This search finds the biaxial strain in the (0001) plane for which the in-plane stress of CuS (P6_3mc) equals −2.077 GPa within 0.200 GPa. Calculations: PBEsol, the unnamed code. Calculations exist for -2.4, -1.2, +1.2 and +2.4 % and for no other settings.

At +1.2 %, the first run gives 1.445 GPa.

The value so far is too high. Since more stretching needs more tensile stress, the next setting is −2.4 %. It gives −2.596 GPa.

The results at −2.4 % and +1.2 % bracket the target. The run at −1.2 %, in between, gives −1.425 GPa.

No setting meets the target. −2.4 % and −1.2 % are neighbours, and the target of −2.077 GPa lies between their results. Neither is within the tolerance. The closest is −2.4 %, with −2.596 GPa. A straight line between the two reaches −2.077 GPa at about −1.9 %.